At which shear strain between [11-20] and [1-100] does the band gap of ZnS (wurtzite) reach 1.84 eV, give or take 0.01 eV? Calculations with PBEsol in ABINIT 10.8.3 can answer that. These calculations start from structures that had already been relaxed with another method, PBE. The possible settings are 0, +1.2, +2.4 and +3.6 %. Runs at other values are not an option.

To begin with, a run at +1.2 % gives 1.90 eV.

That lies above the target. To see which way to go, a second run is made at +3.6 %, and it gives 1.84 eV. This is close enough to the target of 1.84 eV, and the search stops.